### Search for the biaxial strain in the (001) plane that yields a target mean nearest-neighbour distance in Sr3HfTiO7 (I4mm)

A target mean nearest-neighbour distance of 2.1144 Å for Sr3HfTiO7 (I4mm), within 0.0010 Å, is approached by varying the biaxial strain in the (001) plane, with each run computed using PBEsol in VASP. Runs could be performed at -2.4, -1.2, 0, +1.2 and +2.4 % only.

A value of 2.1230 Å results from the initial calculation at 0 %.

The current value was too high. Given that stretching a crystal usually moves its atoms apart, a run at -1.2 % was carried out, and 2.1184 Å was found.

A linear estimate from the last two runs places the target near -2.2 %, so the closest available setting, -2.4 %, is used next and yields 2.1144 Å.

With this value, the target of 2.1144 Å is reached within the tolerance after three runs, and the search was stopped.